## A search of crystals that contain silicon for a prescribed band gap

This entry searches 12 crystals that contain silicon for a band gap of 6.1 eV, allowing a deviation of 0.2 eV. Each candidate is calculated separately with HSE06@PBE in GPAW. All structures used here were first relaxed with PBE.

As a guide, the table below gives the mean atomic mass, which is known for every candidate:

| candidate | structure | mean atomic mass (u) |
|---|---|---|
| SiSn | P-6m2 | 73.40 |
| SiGe3C4 | P-43m | 36.75 |
| SiGeO4 | Cm | 27.45 |
| HfSiGeN4 | P2_1/m | 47.89 |
| SiGe3O8 | Pmm2 | 31.16 |
| HfSi2O6 | C2 | 36.74 |
| WSiGeS6 | P2 | 52.99 |
| Si3PbC4 | P3m1 | 42.44 |
| Si3Ge13 | Cm | 64.28 |
| SiGeSn2O8 | Cmm2 | 38.84 |
| Al2SiO5 | P-1 | 20.26 |
| Si2GeCO8 | P3 | 22.40 |

Among crystals that contain silicon, a higher mean atomic mass has generally gone together with a smaller band gap in earlier results, and the search makes use of this.

The first candidate is Si3PbC4, for which the band gap comes out as 1.3 eV. Since the value is too low, Al2SiO5 is calculated next, its mean atomic mass (20.26 u) being lower. The result is 7.3 eV. A straight line through the last two results places the target at a mean atomic mass of about 24.70 u. Of the remaining candidates, Si2GeCO8 comes nearest (22.40 u), and it gives 6.0 eV. Since this result is within the tolerance, the crystal in question is the one looked for.